## Searching crystals that contain lanthanum for a target density of states at the Fermi level

Calculations with the unnamed code at the PBE level are applied to 8 crystals that contain lanthanum, one at a time, to find a crystal whose density of states at the Fermi level is 0.29 states/eV per atom within 0.01 states/eV per atom. Previous calculations have established the mean nearest-neighbour distance for each candidate, and the table that follows gathers these results.

\begin{tabular}{lr}
\hline
candidate & mean nearest-neighbour distance (Å) \\
\hline
La2ScTiO6 (I4/m) & 2.117 \\
LaTiO3 (I4/mcm) & 2.113 \\
LaB6 (Pm-3m) & 1.859 \\
La2AlRuO6 (P4/mmm) & 2.080 \\
La2TiAlSe6 (P4/mmm) & 2.670 \\
La2TiAlS6 (P4/mmm) & 2.529 \\
La2AlFeO6 (P4/mmm) & 2.064 \\
LaB5C (P4mm) & 1.808 \\
\hline
\end{tabular}

The choice of candidates was guided by earlier results for crystals that contain lanthanum, in which a larger mean nearest-neighbour distance is mostly accompanied by a higher density of states at the Fermi level.

The search starts with La2AlFeO6, for which the calculation gives 0.26 states/eV per atom. Because the last value is too low, La2ScTiO6 is chosen next for its larger mean nearest-neighbour distance of 2.117 Å, yielding 0.47 states/eV per atom. Drawing a straight line through the two most recent results places the target at a mean nearest-neighbour distance of roughly 2.072 Å, which leads to La2AlRuO6 (2.080 Å) and a result of 0.29 states/eV per atom. This crystal is therefore the one that was sought, and the search ended there.